### Searching crystals that contain selenium for a chosen minimum direct gap

The task is to find which of 9 crystals that contain selenium has a minimum direct gap of 0.5 eV, within 0.1 eV. We shall calculate the minimum direct gap with PBEsol in GPAW with local orbitals, taking one candidate after another.

The mean atomic mass is already known for all the candidates. It is listed below.

```
candidate    structure  mean atomic mass (u)
Sc2GeTe2Se2       Imm2                    82
GeSnSe4            I-4                    85
ZnCdSe2           P3m1                    84
CuBSe2           I-42d                    58
Mg3CdSe3S          R3m                    57
NaNbSe2       P6_3/mmc                    68
Sb2Se3            P6_1                    96
BaTeSe              Cc                   115
Ga2Se3          P6_122                    75
```

Among crystals that contain selenium, a higher mean atomic mass has mostly gone with a smaller minimum direct gap in earlier results, and this helps us decide what to try next.

The search starts with Ga2Se3, for which we obtain 1.1 eV.

We are above the target, so we go to Sb2Se3, whose mean atomic mass is higher at 96 u. This gives 1.0 eV.

Since the value is too high, we look for a higher mean atomic mass. BaTeSe has 115 u, and its result is 0.4 eV.

That is close enough to the target of 0.5 eV, so the search ends with this crystal.